### Density of ZnSnP2 (I-42d) as a function of biaxial strain in the (001) plane

The task: find the biaxial strain in the (001) plane at which the density of ZnSnP2 (I-42d) comes to 4.49 g/cm³, within 0.01 g/cm³. The runs use PET-OMat-S+D3(BJ) in UPET 0.3.1. Only a limited set of settings is available. It consists of -1, 0, +1 and +2 %.

Run one is at 0 %. It yields 4.57 g/cm³. We know that stretching a crystal usually lowers its density. The current value is too high. This points to +1 % as the next setting. The result is 4.53 g/cm³. Next comes a linear estimate. The last two runs point to about +2.0 %. At +2 %, the closest setting, the result is 4.49 g/cm³. It meets the tolerance. In total the search took three runs.